**Matching a target elastic constant C44 within a set of crystals of four elements**

The question is which of 12 crystals of four elements has an elastic constant C44 of 38.2 GPa, within 4.0 GPa. The elastic constant C44 is calculated for one candidate at a time with PBE in the unnamed plane-wave code. For each candidate we already have the mean nearest-neighbour distance from earlier calculations:

\begin{tabular}{lr}
\hline
candidate & mean nearest-neighbour distance (Å) \\
\hline
Mg4Si3SnN8 (R3m) & 1.835 \\
CaLaTa2O6 (Fm-3m) & 2.192 \\
LuNbGe2O8 (I-4m2) & 1.833 \\
Hf2Sn2PI (P4mm) & 2.885 \\
GaIn3As2P2 (R3m) & 2.534 \\
KBa4Sb3O (I4/mcm) & 2.877 \\
Cs4PtRuF12 (P-3m1) & 2.237 \\
Sr2NbAlO6 (P4/mmm) & 2.101 \\
Li2TaVO6 (R-3) & 1.919 \\
LaTi2AuO6 (P4/mmm) & 2.106 \\
Rb2PtBr3Cl3 (R3m) & 2.705 \\
ZnBe3Te2S2 (R3m) & 2.286 \\
\hline
\end{tabular}

For crystals of four elements, earlier results show that those with a larger mean nearest-neighbour distance mostly have a lower elastic constant C44. That helps decide which candidate to try next. First up is Hf2Sn2PI, and its elastic constant C44 is 13.3 GPa. That is too low, so the next candidate should have a smaller mean nearest-neighbour distance: Rb2PtBr3Cl3, with 2.705 Å. It gives 4.9 GPa. For Rb2PtBr3Cl3 the result moved away from the target, which shows that the mean nearest-neighbour distance alone is not a reliable guide. Since the result is too low, I moved to a crystal with a smaller mean nearest-neighbour distance, namely Cs4PtRuF12 (2.237 Å), which gives 3.3 GPa. The rule of thumb fails for Cs4PtRuF12, whose result is further off. The mean nearest-neighbour distance is only part of the picture, so the search continues. Since the result is too low, I moved to a crystal with a smaller mean nearest-neighbour distance, namely Li2TaVO6 (1.919 Å), which gives 108.6 GPa. The linear estimate from the last two results is a mean nearest-neighbour distance of roughly 2.132 Å. LaTi2AuO6, with 2.106 Å, is the closest of those left, and its result is 40.4 GPa. That is within tolerance, so this crystal is the answer to the search.